The target here is a mean nearest-neighbour distance of 2.44 Å for Zn4TeSe3 (Amm2), accepted within 0.01 Å. Runs at different values of the share of Se replaced by S are calculated with Stillinger-Weber in LAMMPS until one meets it. Only the settings 0, 33.3, 66.7 and 100 % can be computed.

The starting point is 0 %, and the result there is 2.49 Å. Because the first run was made at an extreme setting and came out too high, every remaining choice lies on one side of it. The workflow therefore moves to 33.3 %, and this run returns 2.44 Å. That is close enough to the target of 2.44 Å, and the search stops after two runs.